# Maximum zone-centre phonon frequency without LO shift across crystals that contain oxygen and the search for a target value

Which of these 13 crystals that contain oxygen has a maximum zone-centre phonon frequency without LO shift of 543.2 cm⁻¹, within 20.0 cm⁻¹? To find out, I calculate the maximum zone-centre phonon frequency without LO shift for one candidate at a time with MACE-MPA-0+D3(BJ) in MACE. We already have the mean nearest-neighbour distance of each candidate from earlier calculations. I have listed them here:

```
candidate,structure,mean nearest-neighbour distance (Å)
YAlGa2O6,R3,1.950
SiGe2SnO8,P3m1,1.696
ZnSnO3,R3m,2.050
Mg4ZrTiO8,C2/m,1.997
LiInP2O6,C2,1.693
CdPbO2,P4mm,2.269
Mg2SiSnO6,R3,1.890
Hf2SiPbO8,I-4m2,1.882
Ce3ZrO8,C2/m,2.278
Li3NO4,Pnma,1.593
YTaO4,P2_1/c,2.008
Sr2TaBiO6,C2/m,2.136
Cu7AuO4,P2/m,1.861
```

Among crystals that contain oxygen, a larger mean nearest-neighbour distance has mostly gone with a lower maximum zone-centre phonon frequency without LO shift in earlier results. That helped decide which candidate to try.

First came Cu7AuO4. Its maximum zone-centre phonon frequency without LO shift came out at 626.4 cm⁻¹. The value is too high, so the next choice was YAlGa2O6, whose mean nearest-neighbour distance is larger at 1.950 Å. It came out at 704.2 cm⁻¹. Here the rule of thumb failed: YAlGa2O6 moved the result away from the target. Other things besides the mean nearest-neighbour distance play a part, and the search went on. Since the result is above the target, I moved to a larger mean nearest-neighbour distance and took Sr2TaBiO6 (2.136 Å), which gave 721.0 cm⁻¹. The result for Sr2TaBiO6 did not follow the rule of thumb and moved away from the target. The mean nearest-neighbour distance is clearly not the only thing that matters, so I kept going. Since the result is above the target, I moved to a larger mean nearest-neighbour distance and took Ce3ZrO8 (2.278 Å), which gave 561.5 cm⁻¹. That matches the target of 543.2 cm⁻¹ within the tolerance, so this is the crystal I was looking for. It took four runs to find it.